We searched 12 crystals that contain indium for one with a volume per atom of 12.6 Å³, within 0.6 Å³. Each candidate was calculated in turn with rVV10 in Quantum ESPRESSO.

The table gives the mean atomic mass, known beforehand for all candidates.

```
candidate,mean atomic mass (u)
In2ICl (Amm2),98.00
In2AsP (P-4m2),83.88
In3GeSbSe7 (P3m1),90.97
ScInGe2S5 (P3m1),51.70
AlInP2 (P-4m2),50.94
InBiTeS2 (Pm),103.10
InN (wurtzite),64.41
In2PN (P-6m2),68.66
InCuO2 (P6_3/mmc),52.59
AlGa4InN6 (Cmm2),42.06
Al2GaInN4 (P-42m),36.82
InAuB2C2 (P-3m1),59.57
```

We guided the choice by a trend seen in earlier results for crystals that contain indium. Those with a higher mean atomic mass mostly show a larger volume per atom.

The first calculation, for In3GeSbSe7, gives 26.4 Å³. The value is too high. The next candidate, AlInP2, has a lower mean atomic mass of 50.94 u and gives 23.7 Å³. To lower the result, we chose Al2GaInN4, whose mean atomic mass is lower (36.82 u). This gives 12.3 Å³. The result lies within the tolerance. This crystal is the one sought for a target of 12.6 Å³, found after three runs.